**Finding a crystal with a chosen volume per atom among crystals of space group P4mm that contain platinum**

The question here is which of 10 crystals of space group P4mm that contain platinum has a volume per atom of 17.45 Å³, within 0.20 Å³. The volume per atom is calculated one candidate at a time with PBE in CP2K 2026.2. For all candidates, the mean atomic mass is known in advance. The values are as follows.

```json
[
  {"candidate": "AlPt2Ir2As", "mean atomic mass (u)": 146.08},
  {"candidate": "LaYGa4Pt4", "mean atomic mass (u)": 128.70},
  {"candidate": "Ti2CuPt", "mean atomic mass (u)": 88.59},
  {"candidate": "Pd3PtSi4", "mean atomic mass (u)": 78.34},
  {"candidate": "LaYPt4Ge4", "mean atomic mass (u)": 129.87},
  {"candidate": "ScTaZnPt", "mean atomic mass (u)": 121.59},
  {"candidate": "Al3NiPtIr", "mean atomic mass (u)": 87.82},
  {"candidate": "Al3CoPtIr", "mean atomic mass (u)": 87.86},
  {"candidate": "AlGaPdPt", "mean atomic mass (u)": 99.55},
  {"candidate": "Al3CoNiPt", "mean atomic mass (u)": 65.61}
]
```

Earlier results for crystals of space group P4mm that contain platinum show that those with a higher mean atomic mass mostly have a larger volume per atom. This guides the choice of the next candidate.

1. The first candidate is LaYGa4Pt4, and its volume per atom comes out as 19.37 Å³.
2. The result lies above the target. We therefore move to a lower mean atomic mass and calculate AlGaPdPt (99.55 u), which yields 15.03 Å³.
3. From a linear estimate through the last two results, the target lies near a mean atomic mass of 115.80 u. The closest remaining candidate is ScTaZnPt, at 121.59 u, which gives 17.37 Å³.

Since this is within the tolerance of the target, no further crystals need to be examined.